We are looking for a crystal with an elastic constant C12 of 72 GPa, within 4 GPa, among 15 crystals that contain indium. The elastic constant C12 of each candidate is calculated with PET-OMAD-S in UPET, one by one. We can start from earlier results, which give the following values of volume per atom for the candidates.

\begin{tabular}{lrr}
\hline
candidate & structure & volume per atom (Å³) \\
\hline
InSbTe2 & R-3m & 30.5 \\
In3Sb2As & I-4m2 & 32.4 \\
Al2InAs3 & I-4m2 & 24.5 \\
GaInS3 & P6\_3/mmc & 20.9 \\
TiInAu2 & Heusler & 17.6 \\
GaInS3 & R3c & 19.9 \\
AlInAs2N4 & P3m1 & 13.5 \\
In6AsPN4 & P3m1 & 18.8 \\
InAg4Au2Sn & P3m1 & 18.5 \\
ScInN2 & I4\_1/amd & 11.9 \\
AlInP2 & R3m & 22.8 \\
Sc3InB & Pm-3m & 19.9 \\
AlIn2Sb2P & I-4m2 & 29.5 \\
InCdSbS & R3m & 29.7 \\
Li6InAuS4 & R-3 & 17.9 \\
\hline
\end{tabular}

For crystals that contain indium, earlier results show that volume per atom and elastic constant C12 tend to move in opposite directions: a larger volume per atom mostly means a lower elastic constant C12. We use this to pick the next candidate. InCdSbS goes first, and its elastic constant C12 comes out at 31 GPa. The value lies below the target. A crystal with a smaller volume per atom should help, so Al2InAs3 (24.5 Å³) is next, giving 28 GPa. The result for Al2InAs3 moved away from the target, against the rule of thumb, so the volume per atom is not all that counts. The search goes on. Since the value falls short, we look for a smaller volume per atom and choose InAg4Au2Sn, with 18.5 Å³. Its result is 84 GPa. The result is above the target, so we turn to a crystal with a larger volume per atom, namely GaInS3 (R3c) (19.9 Å³), which gives 69 GPa. So this is the crystal we set out to find, and it took four runs to get there.